This search aims to find the biaxial strain in the (110) plane at which NaMnAs (P4/nmm) attains a strain normal to the plane of 0.590 %, to within 0.100 %, using PBEsol calculations in Quantum ESPRESSO 7.5. Runs were possible at -2.4, -1.2, +1.2 and +2.4 % and at no other settings, which limits the question to these points.

The first run, at +1.2 %, gives -0.531 %. The value so far was too low. Because a crystal that is stretched in a plane usually gets thinner across it, the next run used -2.4 %, which gave 1.194 %. The straight line through the two latest points crosses the target at about -1.1 %, and the nearest available setting, -1.2 %, yields 0.542 %. The result falls within the tolerance, which ends the search after three runs.